The task is to find which of 15 crystals of three elements has a mean nearest-neighbour distance of 2.606 Å, to within 0.040 Å. The mean nearest-neighbour distance is calculated for one candidate at a time with PBEsol in VASP 6.6.1. The candidates and their known mean atomic masses are listed below.

| candidate | mean atomic mass (u) |
|---|---|
| MgAgN (Pnma) | 49 |
| Ti3GeO8 (P3) | 29 |
| SnPb3S4 (P4/mmm) | 109 |
| Ti3C2F (P-4m2) | 31 |
| Al4GaTl3 (R-3m) | 99 |
| Y4SeS3 (Pm-3m) | 66 |
| TaAl2Cu (I4/mmm) | 75 |
| La2MgTl (Heusler) | 127 |
| SrZrO3 (P4/mbm) | 45 |
| Li12Bi3Sb (Pm-3m) | 52 |
| EuAl3Ru2 (P6/mmm) | 73 |
| ZrNb3Si4 (Pmm2) | 60 |
| HfMo4N5 (C2/m) | 63 |
| Cu6SeS5 (P3m1) | 52 |
| AgAsSe2 (R-3m) | 85 |

Among crystals of three elements, a higher mean atomic mass has generally gone with a larger mean nearest-neighbour distance in earlier results, and the search is steered accordingly.

First candidate: SnPb3S4, giving a mean nearest-neighbour distance of 2.910 Å.

The value exceeds the target. We therefore moved to AgAsSe2, whose mean atomic mass is lower at 85 u, and obtained 2.727 Å.

From the last two results, a linear estimate puts the target at a mean atomic mass of roughly 69 u. Among those left, Y4SeS3 is nearest with 66 u. It yielded 2.760 Å.

Contrary to the rule of thumb, Y4SeS3 took the value further from the target, which shows that more than the mean atomic mass is involved. Being too high, this points towards a lower mean atomic mass. The candidate ZrNb3Si4, with a mean atomic mass of 60 u, gives 2.604 Å.

This crystal fits the target, and the search stops here.